We want the band gap of BaTiO3 (cubic perovskite) to come to 1.62 eV, within 0.02 eV, by changing the isotropic strain. Calculations with PBEsol in the unnamed plane-wave code show when it does. Keep in mind that runs can be done at -1.78, -0.36, 0, +3.45 and +4.28 % and nowhere in between.

We start at +4.28 % and get 1.56 eV. The first result, taken at an end of the range, was too low. That leaves settings on one side only, so we go on with 0 %, which yields 1.82 eV. From the last two runs, a linear estimate puts the target at about +3.29 %. At +3.45 %, the nearest available setting, the result is 1.61 eV. That is close enough to the target of 1.62 eV, and we are done after three runs.